This search looks for the biaxial strain in the (001) plane that brings the minimum direct gap of K2TaNbO6 (Amm2) to 3.08 eV, with a tolerance of 0.02 eV, using HSE06 calculations run in VASP. These calculations start from structures that had previously been relaxed with PBEsol. Only the settings -1.5, -0.75, 0, +0.75 and +1.5 % were available for the runs.

A first calculation at 0 % gives a value of 3.21 eV. The first value is too high. A run at −0.75 % is needed to establish the direction, and it gives 3.31 eV. From a straight line through the latest two values, the target falls at roughly +0.97 %. Running the nearest setting, +0.75 %, gives 3.13 eV. Drawing a straight line through the two most recent points gives roughly +1.17 % for the target. The closest setting we can use is +1.5 %, and it yields 3.05 eV. The search ends without a setting inside the tolerance. The target of 3.08 eV falls between the results for +0.75 % and +1.5 %, which are adjacent among the available settings, yet both miss it. +1.5 % comes closest, with 3.05 eV. Interpolating linearly between the two gives an estimate of about +1.22 %.